Which biaxial strain in the (0001) plane gives VFeO3 (R3c) a volume per atom of 10.270 Å³, within 0.030 Å³, is the question here, and calculations with r2SCAN in VASP 6.6.1 settle it. Runs are available at -3, -1.5, 0, +1.5 and +3 % and at no other settings.

The search starts at -1.5 %, where the result is 9.840 Å³.

The search now has a value that is too low. Because stretching a crystal usually gives it more volume, it turns to +1.5 %, and this run produces 10.144 Å³.

The linear estimate from the last two runs points to about +2.7 %. We run the nearest available setting, +3 %, and obtain 10.282 Å³.

This meets the target of 10.270 Å³ within the tolerance, so no further runs are needed.